**Locating a chosen density among crystals that contain arsenic**

We screen 11 crystals that contain arsenic for a density of 8.5 g/cm³, with a tolerance of 0.2 g/cm³. Each calculation uses PET-MAD-S 1.6 in UPET and treats a single candidate. Each candidate is listed with its known mean atomic mass.

| candidate | mean atomic mass (u) |
|---|---|
| Al8Bi4As3P (R3m) | 81.72 |
| Nb6AsP5 (Cm) | 65.60 |
| Al6InSb5As2 (Imm2) | 73.95 |
| LaAlAsP (Pmm2) | 67.95 |
| Ta2Nb2As3P (P1) | 100.43 |
| K2CuAs (Cmcm) | 54.17 |
| BAs (rock salt) | 42.87 |
| GaAlAs2 (P-4m2) | 61.64 |
| AlIn5SbAs3PN (P1) | 82.72 |
| Al2BiAs (R3m) | 84.47 |
| LaPd2As2 (I4/mmm) | 100.32 |

Previous results on crystals that contain arsenic indicate that the density is mostly higher where the mean atomic mass is higher. The search relies on this trend. We compute Al8Bi4As3P first and obtain 5.0 g/cm³. The result is too low. We therefore pick a crystal with a higher mean atomic mass: Ta2Nb2As3P, at 100.43 u. It gives 9.8 g/cm³. A linear estimate from the last two results suggests a mean atomic mass near 95.36 u. The closest remaining candidate is LaPd2As2, with 100.32 u. Its result is 8.5 g/cm³. This lies within the tolerance, so this crystal is the one looked for.